The biaxial strain in the (100) plane required for a chosen band gap in LuTa3O9 (P2_1/m)

We wish to determine the biaxial strain in the (100) plane for which LuTa3O9 (P2_1/m) has a band gap of 3.473 eV, allowing a tolerance of 0.009 eV. Each trial is a calculation with PBEsol, carried out in VASP. Runs may be carried out at -2.25, -1.5, -0.75 and 0 %, and at no other settings.

The first run, at 0 %, gives 3.397 eV. The first run was placed at one end of the range of settings, and its result came out too low. Only settings on one side are left to try, so the search moves to -0.75 %, which gives 3.478 eV. This lies within the tolerance of the target, and the search ends here after two runs. If the value is taken to vary linearly between the runs, the target of 3.473 eV itself corresponds to about -0.704 %.